**Step by step: matching a target Fermi velocity among crystals that contain platinum**

Our goal is a crystal with a Fermi velocity of 7.4 ×10⁵ m/s, within 0.2 ×10⁵ m/s, chosen from 10 crystals that contain platinum. The calculations use WC+SOC in Elk, and we run them for one candidate at a time. These calculations did not relax the structures themselves. The structures had already been relaxed with PBEsol. For each candidate, the mean atomic mass is already available. The table below lists it.

```json
[
  {"candidate": "LiAlPtSn", "structure": "F-43m", "mean atomic mass (u)": 86.9},
  {"candidate": "InPt3", "structure": "Cu3Au type", "mean atomic mass (u)": 175.0},
  {"candidate": "GaPt3", "structure": "Cu3Au type", "mean atomic mass (u)": 163.7},
  {"candidate": "MnPtSb", "structure": "half-Heusler", "mean atomic mass (u)": 123.9},
  {"candidate": "ZnPt3", "structure": "Cu3Au type", "mean atomic mass (u)": 162.7},
  {"candidate": "LiCdPtSn", "structure": "F-43m", "mean atomic mass (u)": 108.3},
  {"candidate": "LiMgPtSn", "structure": "F-43m", "mean atomic mass (u)": 86.3},
  {"candidate": "AgPt3", "structure": "Cu3Au type", "mean atomic mass (u)": 173.3},
  {"candidate": "LiInPtSn", "structure": "F-43m", "mean atomic mass (u)": 108.9},
  {"candidate": "Al2Pt", "structure": "antifluorite", "mean atomic mass (u)": 83.0}
]
```

Among crystals that contain platinum, a higher mean atomic mass mostly goes together with a lower Fermi velocity, as earlier results show. This gives us a useful hint for choosing the next candidate.

We begin the search with LiMgPtSn. The result is 9.3 ×10⁵ m/s.

To bring the value down, a crystal with a higher mean atomic mass is needed. LiInPtSn, with a mean atomic mass of 108.9 u, gives 7.9 ×10⁵ m/s.

If we draw a straight line through the last two results, it reaches the target at a mean atomic mass of roughly 117.0 u. The closest remaining candidate is MnPtSb (123.9 u), which gives 7.5 ×10⁵ m/s.

This falls within the tolerance, so the search is complete after three runs, and this crystal is our answer.